### Finding the biaxial strain in the (100) plane that gives WMoO6 (Imma) a wanted density

We determine the biaxial strain in the (100) plane for which the density of WMoO6 (Imma) equals 5.54 g/cm³ within 0.01 g/cm³, and we do so by running PET-OMAD-S calculations in UPET. Our runs are limited to the settings -0.5, 0, +0.5 and +1 %.

We begin with a run at 0 %, which gives 5.59 g/cm³. The current value is too high, and stretching a crystal usually lowers its density. The next setting is therefore +0.5 %. It returns 5.54 g/cm³. Since the value is within the tolerance, the search ends.